My target is a band gap of 1.61 eV for GaInS2 (single layer), with a tolerance of 0.04 eV. I vary the biaxial strain in its plane and calculate each setting with PBE in GPAW 26.7.0. For this question I am limited to the settings -2, -1, 0, +1 and +2 %, and I cannot place runs between them.

I started at 0 %, which gives 1.79 eV. This is too high. One run does not tell me which direction to go, so I made a second run at +2 %, which gives 1.42 eV.

Drawing a straight line through the last two results, I estimate the target at roughly +1.0 %. I ran the closest available setting, +1 %, and got 1.60 eV. That is close enough to the target of 1.61 eV, and the search ends here.